### Adjustment of pressure to obtain a given band gap in Zr2HfO6 (Immm)

The aim is to find the pressure for which Zr2HfO6 (Immm) has a band gap of 3.49 eV, to within 0.01 eV. Calculations with PBEsol, carried out in ABINIT 10.8.3, serve this purpose. Results can be obtained at 0, 4, 8, 12 and 16 GPa, and at no other settings.

A first calculation is carried out at 0 GPa and returns 3.39 eV. A result below the target at the outermost setting leaves only one direction open for the search. The calculation proceeds to 8 GPa, which gives 3.46 eV. A straight line fitted to the last two values meets the target at approximately 11.4 GPa. The run at 12 GPa, the setting closest to this estimate, returns 3.50 eV. This value lies within the tolerance, and the search concludes.